We want to find the strain along [001] under uniaxial stress at which ZrTiSiGe (Pmmm) has a mean nearest-neighbour distance of 2.6931 Å, give or take 0.0009 Å. To find it, we run PBE in CP2K. Runs exist for 0, +1, +2 and +3 %. Those are the only settings we can pick from.

So first we try 0 %. That gives 2.6995 Å.

So the opening run was at the edge of the range, and it gave too high a value. There is no room to go further out, which means every remaining candidate is on one side. We take +2 % next and get 2.6878 Å.

Using a straight line through the two latest runs, we'd expect the target at about +1.1 %. We run the nearest setting, +1 %, and get 2.6935 Å.

So the result falls within the tolerance, and the search is finished after three runs.